Matching a desired band gap within crystals of two elements

Which of 11 crystals of two elements has a band gap of 3.702 eV, within 0.200 eV? Candidates are calculated one at a time with HSE03 in VASP 6.6.1. The structures were not relaxed with the method used here but with PBE. The candidates and their known mean atomic masses are listed below.

| candidate | structure | mean atomic mass (u) |
|---|---|---|
| AlAs | wurtzite | 51 |
| P2Te | P6_3/mmc | 63 |
| TeO2 | P2_12_12_1 | 53 |
| SiO2 | P3_121 | 20 |
| SnTe | rock salt | 123 |
| BeTe | zinc blende | 68 |
| AlP | WC type | 29 |
| SiC7 | P-43m | 14 |
| SnC | P6_3mc | 65 |
| Ag2O | Pn-3m | 77 |
| PtTe2 | Pa-3 | 150 |

We rely on a trend found in earlier results for crystals of two elements. A higher mean atomic mass there mostly comes with a smaller band gap. This trend informs which candidate to try. For AlP, the first candidate, the band gap is 0.000 eV. This result is too low, so the next candidate should have a lower mean atomic mass. It is SiC7, with a mean atomic mass of 14 u, and gives 3.529 eV. This crystal is the one that was sought. Its value matches the target of 3.702 eV within the tolerance.